## Search for a wanted minimum direct gap among crystals that contain magnesium

We look for a crystal with a minimum direct gap of 3.90 eV, within 0.10 eV, among 10 crystals that contain magnesium. Candidates are calculated one at a time with PBEsol+D3, using SIESTA 5.4.2.

Previous calculations provide the volume per atom for all candidates, summarised here.

| candidate | volume per atom (Å³) |
|---|---|
| Mg2Zn3O5 (R3m) | 11.766 |
| Mg5ZnO6 (Cmmm) | 9.352 |
| Mg5ZnSe6 (Cmmm) | 19.776 |
| MgGeN2 (Pna2_1) | 11.879 |
| MgTe (wurtzite) | 32.921 |
| Mg5ZnS6 (Cmmm) | 17.126 |
| SrMgO4 (I422) | 11.453 |
| Mg3CdO4 (Amm2) | 13.578 |
| MgCdSe2 (R3m) | 26.945 |
| MgO2 (Pa-3) | 9.480 |

Since earlier results for crystals that contain magnesium mostly pair a larger volume per atom with a smaller minimum direct gap, the volume per atom of each candidate serves as a guide to its minimum direct gap. Starting with Mg3CdO4, the calculated minimum direct gap is 1.69 eV. This is too low, so the next candidate has a smaller volume per atom: Mg5ZnO6, whose volume per atom is 9.352 Å³. It gives 3.89 eV. That value is close enough to 3.90 eV, so this crystal is the one sought, found after two runs.